A target maximum gap near the Fermi level among gallium-doped crystals

The task: find one of 10 gallium-doped crystals whose maximum gap near the Fermi level is 3.27 eV, within 0.10 eV. We calculate candidates one by one with LDA in VASP.

Earlier calculations give the change in volume per atom of each candidate. The table lists them.

| candidate | crystal structure | defect | change in volume (%) |
|---|---|---|---|
| Mg2ZnO3 | P3m1 | Ga-doped, cell of 36 atoms | 0.89 |
| TiSiO4 | Cmmm | Ga-doped, cell of 24 atoms | -0.32 |
| Cd8Se3S5 | Pm | Ga-doped, cell of 32 atoms | -0.22 |
| Si3N4 | I-43d | Ga-doped, cell of 28 atoms | 2.00 |
| La2Si3O9 | P6_3/m | Ga-doped, cell of 28 atoms | 0.16 |
| GeSn3O8 | Immm | Ga-doped, cell of 24 atoms | -1.73 |
| Al3AsP2 | Imm2 | Ga-doped, cell of 30 atoms | -0.14 |
| Mg3Zn2O5 | C2/m | Ga-doped, cell of 30 atoms | 1.84 |
| ZnGeP2 | I-42d | Ga-doped, cell of 32 atoms | -0.11 |
| InAlN2 | P3m1 | Ga-doped, cell of 36 atoms | 0.39 |

We draw on earlier results for gallium-doped crystals. In these, a larger change in volume per atom mostly means a larger maximum gap near the Fermi level. That steers the choice.

The search begins with Ga-doped Mg2ZnO3, at a maximum gap near the Fermi level of 1.48 eV.

The result lies below the target. The next candidate needs a larger change in volume per atom. We take Ga-doped Si3N4 (2.00 %) and get 3.85 eV.

Fit a straight line to the last two results. The target sits at a change in volume per atom of about 1.73 %. Ga-doped Mg3Zn2O5, with 1.84 %, is the best match left and yields 2.54 eV.

We stop the search after three runs. The results and the rule behind the search say that the wanted crystal should have a change in volume per atom between 1.84 % and 2.00 %. None of the untried candidates lies there. Among the crystals tried, Ga-doped Si3N4 comes closest, at 3.85 eV.